At which strain along [110] under uniaxial stress does the density of Pd8PI (P-4) come to 9.900 g/cm³? We accept results within 0.004 g/cm³. The calculations use PBE in CP2K. The runs are limited to -2, -1, 0, +1 and +2 %.

At −2 %, the first run gives 9.943 g/cm³.

It is known that stretching a crystal usually lowers its density. The current value is too high, so the next setting was −1 %. This run gave 9.923 g/cm³.

A straight line through the last two runs reaches the target at about +0.2 %. The nearest setting we can use is 0 %. It gives 9.901 g/cm³.

This is within the tolerance of the target, so the search ends.